### The mean nearest-neighbour distance of GeSb2Te4 (I-4m2) as a function of pressure

This search seeks the pressure for which GeSb2Te4 (I-4m2) has a mean nearest-neighbour distance of 2.9088 Å, with a tolerance of 0.0020 Å. Each run is an LDA calculation performed in VASP. Calculations are available only at the following settings: 0, 0.5, 1, 1.5 and 2 GPa.

The search begins at 0.5 GPa, where the result is 2.9390 Å. The result up to this point is too high. Given that pressure usually brings the atoms closer together, the setting 1 GPa is examined next. It gives 2.9289 Å. Drawing a straight line through the two most recent points, one expects the target at roughly 2.00 GPa. The run at 2 GPa, the nearest available setting, gives 2.9102 Å. This agrees with the target of 2.9088 Å within the tolerance, and the search ends after three runs.